At which shear strain between [001] and [100] does the minimum direct gap of AlGa2P3 (Imm2) reach 1.712 eV, within 0.020 eV? To answer this, we ran PBEsol calculations in Quantum ESPRESSO. All geometries were relaxed with PBE first, and the values here were calculated on those. The available runs cover 0, +2.25, +4.5 and +6.75 %, and nothing in between or beyond.

We start at 0 %, which gives 1.876 eV. An extreme setting was tried first. The value there is too high. Only one direction is left open. Setting +4.5 % is run next. It yields 1.665 eV. With the target between the values at 0 % and +4.5 %, the next run goes to +2.25 % and comes out at 1.788 eV. This search has no setting that works. The target of 1.712 eV sits between the results for +2.25 % and +4.5 %, which are next to each other among the available settings, and neither is close enough. Of the two, +4.5 % comes nearest with 1.665 eV. A linear interpolation gives about +3.6 % for the target.

Below is every run from this entry, sorted by when it was made.

| strain (%) | minimum direct gap (eV) |
|---|---|
| 0 | 1.876 |
| 4.5 | 1.665 |
| 2.25 | 1.788 |